For BeRh (CsCl type), runs with PBEsol in VASP were used to locate the share of Be replaced by Al that gives a bulk modulus of 216.6 GPa ± 0.8 GPa. Results exist for the settings 0, 33.3, 66.7 and 100 % only. Intermediate settings were not computed.

A first calculation at 33.3 % gives 220.5 GPa. The value is higher than required. A second run, at 100 %, is needed to see which way it changes, and it gives 213.3 GPa. A straight line through the last two runs reaches the target at about 69 %. The nearest available setting is 66.7 %, which gives 216.5 GPa. The result is close enough to 216.6 GPa, so no further runs are needed. The search took three runs.